## Searching among crystals that contain silicon for a target volume per atom

Among 11 crystals that contain silicon, we look for one with a volume per atom of 31.5 Å³, within 1.0 Å³. Each candidate is calculated in turn, using PBE in VASP 6.6.1. We already have the mean atomic mass for all candidates. These values are listed here.

```
candidate	mean atomic mass (u)
HfSi2O6 (I4/mmm)	37
Si2Cl (P3m1)	31
BaGaSiCl (Pmmm)	68
Si2B3 (Cmcm)	18
Si2Br (P3_121)	45
SiBi2Te5 (P4mm)	136
Si2Ge3 (P-6m2)	55
Si2N (Pn-3m)	23
SiH8N2F6 (Fm-3m)	10
Si4Se3 (I4mm)	50
ScSi2 (P4/mmm)	34
```

Among crystals that contain silicon, a higher mean atomic mass has mostly gone together with a larger volume per atom in earlier results, and we use this to choose.

Our first choice is SiBi2Te5. Its volume per atom is 44.5 Å³.

Too high. The next candidate, BaGaSiCl, has a lower mean atomic mass (68 u) and gives 40.0 Å³.

The result lies above the target. We therefore move to Si2Br, with a lower mean atomic mass of 45 u, and obtain 31.0 Å³.

That matches 31.5 Å³ within the tolerance, so this crystal is the one sought, found after three runs.